The question here is which biaxial strain in the (001) plane sets the minimum direct gap of Ge2SiN4 (P2_1/m) to 2.91 eV, within 0.01 eV, and we answer it with PBEsol calculations in GPAW. A relaxation with LDA provides the crystal structures used here. The available settings are 0, +0.8, +1.6 and +2.4 %, and no others.

The search begins at 0 %, where the result is 3.16 eV.

A first result above the target at the outermost setting leaves only one direction open. The search therefore turns to +1.6 % and finds 3.01 eV.

The last two runs, joined by a straight line, point to about +2.67 %. At +2.4 %, the nearest available setting, the result is 2.91 eV.

This is close enough to the target of 2.91 eV, which ends the search after three runs.